### Finding a target formation energy among crystals that contain magnesium

The runs below search 10 crystals that contain magnesium for one whose formation energy is −2.0185 eV/atom, allowing 0.0700 eV/atom either way. Each run covers one candidate and uses SevenNet-l3i5 in SevenNet 0.13.0. Previous calculations provide the volume per atom of each candidate. They are summarised in the table below.

\begin{tabular}{lrr}
\hline
candidate & structure & volume per atom (Å³) \\
\hline
MgZnPI & Pc & 28.3 \\
Mg3ZnO4 & I4/mmm & 9.8 \\
MgZnO2 & Pmc2\_1 & 12.3 \\
Mg4SnTe2S3 & I4mm & 23.0 \\
MgGe2TeO6 & Fm-3m & 11.9 \\
Na2Mg2CS & P4mm & 18.1 \\
Mg4ZnSnO6 & P2/m & 11.0 \\
MgZnSn2O4 & P3m1 & 15.8 \\
MgPbSeS & P4/mmm & 24.6 \\
MgZnSiO4 & I2\_12\_12\_1 & 11.7 \\
\hline
\end{tabular}

For crystals that contain magnesium, the volume per atom and the formation energy have mostly risen together in earlier results. Those with a larger volume per atom tend to have a higher formation energy, and this guides the choice.

Na2Mg2CS is calculated first, with a result of −0.2593 eV/atom. To bring the result down, the search picks a crystal with a smaller volume per atom: Mg3ZnO4 (9.8 Å³). It gives −2.3551 eV/atom. By a linear estimate from the last two results, the target corresponds to a volume per atom near 11.1 Å³. The closest remaining candidate is Mg4ZnSnO6 (11.0 Å³), which yields −2.0335 eV/atom. This crystal fits the search, and no further candidates are needed.